# Determination of the biaxial strain in the (0001) plane at which TiTa2NbC4 (R3m) attains a target volume per atom

Target: a volume per atom of 10.429 Å³ (tolerance 0.030 Å³) for TiTa2NbC4 (R3m), adjusted through the biaxial strain in the (0001) plane. Method: PBEsol, VASP. Within this data set, the setting takes the values -2, -1, 0, +1 and +2 % only.

The initial calculation at -1 % yields 10.589 Å³. The value obtained so far is too high, and stretching a crystal usually gives it more volume. The search therefore moved to -2 %, where the result is 10.448 Å³. This meets the target within the tolerance, so the search terminates.